The target is a transverse speed of sound of 1.86 km/s, with a tolerance of 0.08 km/s. The candidates are 11 crystals of space group I4_1/amd. The transverse speed of sound comes from PET-OMAD-S calculations in UPET 0.3.1, one crystal at a time. Known values of mean atomic mass for the candidates:

| candidate | mean atomic mass (u) |
|---|---|
| SrSi2 | 47.9 |
| CaCrO4 | 26.0 |
| TiO2 | 26.6 |
| HfZnN2 | 68.0 |
| LiAg | 57.4 |
| SiSn2 | 88.5 |
| BaCu2O2 | 59.3 |
| GeO2 | 34.9 |
| InPO4 | 35.0 |
| ScPO4 | 23.3 |
| YVS4 | 44.7 |

Earlier results for crystals of space group I4_1/amd show that a higher mean atomic mass mostly goes with a lower transverse speed of sound. This guides the choice of candidates.

1. The search starts with CaCrO4. The result is 3.13 km/s.
2. The result is above the target. The next candidate should have a higher mean atomic mass. LiAg, at 57.4 u, gives 1.89 km/s.

That is close enough to 1.86 km/s. This crystal is the one looked for.